Determination of the biaxial strain in the (110) plane at which MnCoSn4 (I422) attains a specified mean nearest-neighbour distance

Calculations with MACE-MPA-0 in MACE 0.3.16 are carried out at several values of the biaxial strain in the (110) plane until the mean nearest-neighbour distance of MnCoSn4 (I422) lies within 0.0020 Å of 2.7988 Å. Results can be obtained at 0, +0.75, +1.5 and +2.25 % and at no other setting.

The search begins at 0 %, which gives 2.7758 Å.

The last value was too low, and stretching a crystal usually moves its atoms apart. Accordingly, +0.75 % is tried next and yields 2.7875 Å.

Drawing a straight line through the two latest results gives roughly +1.47 %. The run is made at +1.5 %, the nearest available, and returns 2.7990 Å.

That result lies within the tolerance, and the search is complete.